Finding a crystal with a wanted effective hole mass among crystals of space group R3m

I searched 11 crystals of space group R3m for an effective hole mass of 0.46 mₑ, allowing 0.04 mₑ. The calculations were made with PBEsol in VASP, one candidate after another. The table below lists the band gap of each candidate, as known from earlier calculations.

```
candidate    band gap (eV)
VInGeC                0.31
Al2In3As2P3           0.66
Al3GaIn3P7            0.93
ScCdPS                1.76
AgCNO                 1.70
MnCdTeSe              0.31
Al4GaP5               1.39
Al4GaSbAs4            0.42
Mg4Te2SeS             1.49
Mg2Zn3S5              2.29
Mg2Zn2Te3Se           0.61
```

In earlier results for crystals of space group R3m, the band gaps and effective hole masses mostly rise together, a larger band gap going with a larger effective hole mass. I used this when choosing among the candidates.

For Mg2Zn2Te3Se, the first candidate, the result was 0.28 mₑ.

To bring the value up, the next crystal needed a larger band gap. I took Al2In3As2P3, with 0.66 eV, and the result was 0.15 mₑ.

This went against the rule of thumb: with Al2In3As2P3, the value moved further from the target. Evidently the band gap is not the only factor, and I continued. To bring the value up, the next crystal needed a larger band gap. I took Al3GaIn3P7, with 0.93 eV, and the result was 0.29 mₑ.

A straight line through the last two results puts the target at a band gap of about 1.26 eV. Of the candidates left, Al4GaP5 comes nearest, at 1.39 eV, and it gave 0.32 mₑ.

Since this falls short of the target, I turned to a crystal with a larger band gap, namely Mg4Te2SeS (1.49 eV), and obtained 0.48 mₑ.

That result identifies the crystal I was looking for, and no further candidates were examined.